## Which of the films with (010) faces that contain silicon has the required work function

We seek, among 10 films with (010) faces that contain silicon, a crystal whose work function is 4.730 eV to within 0.030 eV. Each candidate is calculated in turn using PBE in Quantum ESPRESSO. The mean nearest-neighbour distance of each candidate is known from earlier calculations and is listed below.

| candidate | crystal structure | film | mean nearest-neighbour distance (Å) |
|---|---|---|---|
| Al2WMoSi2(010) | – | 8 Å, Al at the surface | 2.602 |
| TiSiGe(010) | Imm2 | 5.2 Å | 2.652 |
| VSi(010) | Amm2 | 9.0 Å | 2.476 |
| MnIrSi(010) | Pnma | 7.7 Å | 2.438 |
| PtSi(010) | Pnma | 3.6 Å | 2.441 |
| WMoSi4(010) | Pmmn | 7.9 Å | 2.546 |
| Pt2SiGe(010) | P2_1/m | 7.4 Å | 2.414 |
| TiTaSiGe(010) | Cm | 5.3 Å | 2.515 |
| HfTiSi4(010) | Amm2 | 5.4 Å | 2.518 |
| WSiGe(010) | – | 8 Å, Ge at the surface | 2.591 |

In earlier results for films with (010) faces that contain silicon, crystals with a larger mean nearest-neighbour distance mostly have a smaller work function. This rule, which applies to films with (010) faces that contain silicon, directs the search.

Start with TiTaSiGe(010). The result is 4.311 eV. The result is below target, so a smaller mean nearest-neighbour distance is called for. MnIrSi(010) has 2.438 Å and comes out at 4.739 eV. This is the required crystal. The search took two runs.